We look for a formation energy of -0.8466 eV/atom, within 0.0400 eV/atom, among 11 crystals that contain gallium. Each candidate gets its own PET-OMat-S calculation in UPET. The volume per atom of every candidate has been calculated before. These values appear in the table.

| candidate | structure | volume per atom (Å³) |
|---|---|---|
| Al3GaIn2P6 | P3m1 | 22.631 |
| Ga4In2As3P3 | Cm | 24.052 |
| AlGa2InSb4 | Pmm2 | 31.632 |
| BaZrGa6 | P4/mmm | 21.480 |
| Al3Ga2InAs2P4 | Cm | 22.629 |
| Ga4Sb2AsP | Cm | 25.942 |
| Sc3GaN4 | C2/c | 11.157 |
| Ti2Ga | P6_3/mmc | 16.200 |
| Ga6Sb5As | Cm | 28.927 |
| GaBSb2 | P3m1 | 23.832 |
| ScGaN2 | R3m | 13.284 |

Earlier results for crystals that contain gallium show that a larger volume per atom mostly goes with a higher formation energy. This guides the choice among these candidates.

For the first candidate, Ga4In2As3P3, the formation energy is -0.3100 eV/atom. This is too high. The next candidate should have a smaller volume per atom. Ti2Ga, at 16.200 Å³, gives -0.4074 eV/atom. Since the result is too high, the next choice is Sc3GaN4, with a smaller volume per atom of 11.157 Å³. The calculation gives -1.4534 eV/atom. A straight line through the two latest results hits the target at a volume per atom of roughly 14.083 Å³. The best match left is ScGaN2 with 13.284 Å³. Its value is -1.0151 eV/atom. The range from 13.284 Å³ to 16.200 Å³ is where the wanted volume per atom should lie. That range follows from the results so far and the rule that guided the search. It contains no untried candidate. The closest result was -1.0151 eV/atom, for ScGaN2. The search ends here without a match.